The mean nearest-neighbour distance of Ti (hcp) should come to 2.860 Å, within 0.004 Å. Calculations in UPET with PET-MAD-S 1.6 show at which shear strain between [0001] and [1-100] this happens. Runs are possible only at 0, +1.8, +3.6 and +5.4 %.

The first run, at 0 %, gives 2.889 Å. The first run uses the setting at one end of the range and gives a value that is too high. Only settings on one side remain, so +3.6 % comes next. It gives 2.837 Å.

The linear estimate from the last two runs is about +2.0 %. We run at +1.8 %, the closest available setting, and get 2.862 Å. With this result inside the tolerance, the search ends. It takes three runs in all.